For BaSrTi2O6 (Fm-3m), we ask which biaxial strain in the (111) plane gives a mean nearest-neighbour distance of 2.1602 Å, with a tolerance of 0.0020 Å, and answer it with CHGNet 0.3.0 runs in the chgnet package. Runs can be performed at -3, -2, -1 and 0 %, but not at any intermediate setting.

At −2 %, the first result is 2.1361 Å.

Because stretching a crystal usually moves its atoms apart, a value that is too low points toward −1 %. That run gives 2.1481 Å.

By a linear estimate the target lies near 0.0 %. The nearest setting we can use is 0 %, which gives 2.1602 Å.

This is within the tolerance, so the search ends here after three runs.